# Tuning the volume per atom of TiNbAl12W2 (Pmmm) by strain along [100] under uniaxial stress

The aim is to find the strain along [100] under uniaxial stress that gives TiNbAl12W2 (Pmmm) a volume per atom of 15.26 Å³, to within 0.01 Å³. Runs with HSE06 in the unnamed code settle the question. Runs are available only at the following settings: 0, +0.5, +1 and +1.5 %.

The first run, at 0 %, gives 15.19 Å³. The value so far is too low. Since stretching a crystal usually gives it more volume, the next setting to try is +1 %, and it gives 15.26 Å³. That falls within the tolerance, which completes the search in two runs.